# Which of the films that contain tin has the maximum atomic spin moment I am after

Target: a maximum atomic spin moment of 0.50 μB, within 0.10 μB, among 8 films that contain tin. Calculations are PBEsol in GPAW 26.7.0, one candidate per run.

I collected the density of states near the Fermi level of the candidates from earlier calculations:

<table>
<tr><th>candidate</th><th>crystal structure</th><th>film</th><th>DOS within 0.2 eV of the Fermi level (states/eV per atom)</th></tr>
<tr><td>CrSn2(0001)</td><td>–</td><td>7 Å, Cr at the surface</td><td>0.74</td></tr>
<tr><td>MnAlCoSn(110)</td><td>–</td><td>8 Å, Sn at the surface</td><td>0.72</td></tr>
<tr><td>MnAl2ReSn2(001)</td><td>P-4m2</td><td>18.3 Å</td><td>0.40</td></tr>
<tr><td>Fe3Sn(110)</td><td>Fm-3m</td><td>6.3 Å</td><td>0.96</td></tr>
<tr><td>Ti6SnPb(0001)</td><td>–</td><td>10 Å, Sn at the surface</td><td>1.27</td></tr>
<tr><td>InFe4Sn3(10-11)</td><td>–</td><td>8 Å, In at the surface</td><td>1.00</td></tr>
<tr><td>Mn3Sn(0001)</td><td>P6_3/mmc</td><td>4.2 Å</td><td>1.36</td></tr>
<tr><td>MnRh2Sn(110)</td><td>Heusler</td><td>6.6 Å</td><td>0.73</td></tr>
</table>

From what I have seen before for films that contain tin, the maximum atomic spin moment tends to fall as the density of states near the Fermi level rises. I pick candidates on that basis.

I started with Fe3Sn(110) and got 2.51 μB.

Above target. Next candidate: Ti6SnPb(0001), density of states near the Fermi level 1.27 states/eV per atom, which is higher. It gives 0.36 μB.

To bring the value up I chose InFe4Sn3(10-11), whose density of states near the Fermi level of 1.00 states/eV per atom is lower. Its result is 2.31 μB.

Stopping the search. By the guiding rule and what I have computed, the density of states near the Fermi level of the crystal I am after should sit between 1.00 states/eV per atom and 1.27 states/eV per atom. None of the remaining candidates lies there. Closest so far: Ti6SnPb(0001), at 0.36 μB.